The target is a volume per atom of 14.471 Å³ for Ba2ZrSnO6 (P4/mmm), within 0.007 Å³, and the variable to adjust is the strain along [100] under uniaxial stress. Each run was a calculation with WC in SIESTA. Because the available runs cover just -0.5, 0, +0.5 and +1 %, the question can only be answered to the resolution of these settings.

I started at 0 %, which gives 14.513 Å³.
It is known that stretching a crystal usually gives it more volume. As the result up to this point was too high, this pointed towards -0.5 %, which gave 14.469 Å³.
This lies close enough to the target of 14.471 Å³, and the search was therefore stopped after two runs.
An interpolation between the runs suggests that exactly 14.471 Å³ corresponds to about -0.477 %.